**The share of N replaced by As at which Ta2Nb3N5 (C2) reaches a target lattice parameter b**

We look for the share of N replaced by As that brings the lattice parameter b of Ta2Nb3N5 (C2) to 5.216 Å within 0.005 Å, using MACE-MPA-0 in MACE. The set of possible settings consists of 0, 6.67, 10 and 20 % and nothing in between.

We begin with 20 %. The result is 5.343 Å. We start at the end of the available settings, and the value comes out too high. The remaining settings all lie on one side, so we take 10 % next and find 5.227 Å.

The direction is right, the step too small. At 6.67 %, further on, we obtain 5.200 Å. Between the neighbouring settings 6.67 % and 10 % the result passes the target 5.216 Å, but neither run lands within the tolerance. Of the two, 10 % gives the closer value, 5.227 Å. Interpolating linearly, we place the target at roughly 8.6 %.

Below, the runs appear in the order in which we perform them.

| share replaced (%) | b (Å) |
|---|---|
| 20 | 5.343 |
| 10 | 5.227 |
| 6.67 | 5.200 |